**Searching among crystals that contain ruthenium for a target mean nearest-neighbour distance**

Which of these 13 crystals that contain ruthenium has a mean nearest-neighbour distance of 2.14 Å, within 0.03 Å? To answer that, the candidates were calculated one at a time with CHGNet 0.3.0 in the chgnet package. The mean atomic mass of every candidate was known beforehand. Here it is:

| candidate | mean atomic mass (u) |
|---|---|
| VRu (CsCl type) | 76.01 |
| ZrRu (CsCl type) | 96.15 |
| TiRu2PbO6 (R3) | 55.32 |
| ScRu (CsCl type) | 73.01 |
| NbAlRu2 (P4/mmm) | 80.51 |
| NbRu3 (Cu3Au type) | 99.03 |
| Ir3Ru4 (P3m1) | 140.13 |
| Co2RuO4 (Imma) | 40.42 |
| AlRuBi2O6 (P4/mmm) | 64.20 |
| V2FeRu (P4/mmm) | 64.70 |
| RuGe (CsCl type) | 86.85 |
| Rh3Ru7 (P-6m2) | 101.62 |
| Sr2TiRuO6 (P4/mmm) | 42.02 |

A helpful pattern from earlier work on crystals that contain ruthenium is that those with a higher mean atomic mass mostly have a larger mean nearest-neighbour distance. We can use that to decide which candidate to try. For the first run I took V2FeRu, and the result is 2.52 Å. This is more than the target, which points toward a lower mean atomic mass. Co2RuO4, with 40.42 u, gives 1.97 Å. Drawing a straight line through the last two points, the target should lie near a mean atomic mass of 47.92 u. The closest remaining candidate is Sr2TiRuO6 at 42.02 u, which gives 2.13 Å. This is close enough to the target of 2.14 Å, so the search ends here, after three runs.